I searched 13 crystals that contain germanium for a mean nearest-neighbour distance of 1.966 Å, with a tolerance of 0.030 Å, calculating one candidate at a time with PBE in VASP. I started from the mean atomic mass, which is known for all candidates:

| candidate | structure | mean atomic mass (u) |
|---|---|---|
| PtGe | P2_13 | 134 |
| Co6SiGeSn | P-6 | 64 |
| SiGeSn2S8 | Pmmm | 50 |
| GeC | P6_3mc | 42 |
| PdIrGe2 | Pmc2_1 | 111 |
| La3Ge2N3O4 | I-4m2 | 56 |
| Ni5Ir3Si6Ge2 | Pm | 74 |
| GeSnC14 | P-42m | 22 |
| HfNbSiGe | Pmmm | 93 |
| Si4Ge4SnC3 | Cm | 46 |
| Na2GeO3 | Cmc2_1 | 28 |
| Ca3GeO | Pm-3m | 42 |
| W2Si3Ge | Imma | 87 |

In earlier results for crystals that contain germanium, the ones with a higher mean atomic mass mostly had a larger mean nearest-neighbour distance, which is what I used here. The first candidate is SiGeSn2S8, and its mean nearest-neighbour distance comes out as 2.421 Å. Since the value is too high, the next choice is Na2GeO3, whose mean atomic mass is lower at 28 u. The result is 1.963 Å. That matches 1.966 Å, so this is the crystal I was after, found in two runs.